The change in volume per atom of Rb2S (antifluorite) is to be brought to -14.33 %, within 0.70 %, by a suitable choice of pressure. The calculations use r2SCAN in VASP 6.6.1. Calculations can be run only at the settings 2, 4, 6 and 8 GPa, so the answer has to be taken from among these values.

Starting at 8 GPa, the calculation gives -22.69 %.
The first run used a setting at one end of the available range, and its result was too low. Only settings on one side of it remain, so the next run uses 4 GPa, which gives -14.77 %.
This is within the tolerance of the target, so the search ends after two runs.